To find out at which pressure the density of MgZnGeSnO6 (R3) equals 6.084 g/cm³ within 0.010 g/cm³, a series of PBEsol runs was made in VASP. Keep in mind that results exist only at 0, 2, 4 and 6 GPa.

Starting at 2 GPa, we get 5.951 g/cm³. The value so far is too low. Since pressure raises the density, the next setting to try is 4 GPa, which gives 6.020 g/cm³.

From the last two runs, a linear estimate gives roughly 5.9 GPa. The next run is at 6 GPa, the nearest available, and gives 6.086 g/cm³. It is within the tolerance, so the search is done after three runs.